Here I looked for the biaxial strain in the (100) plane that gives SrRuO3 (Pnma) a mean nearest-neighbour distance of 2.117 Å, allowing a deviation of 0.002 Å. All runs used PET-OMat-S in UPET 0.3.1. Keep in mind that we can only run the calculations at -2.4, -1.2, 0, +1.2 and +2.4 %, so the answer has to be one of those settings.

A first run at 0 % gives 2.106 Å. The current result is too low, and stretching a crystal usually moves its atoms apart. Putting those two together, the next setting to try was +2.4 %. It gave 2.122 Å. From the last two runs, a linear estimate gives about +1.7 %. Taking the nearest available setting, +1.2 %, the result is 2.114 Å. No setting hits the target. The results for +1.2 % and +2.4 %, which are neighbours in the range, bracket 2.117 Å, but neither is within the tolerance. The closer of the two is +1.2 %, at 2.114 Å. A straight line between them reaches 2.117 Å at about +1.7 %.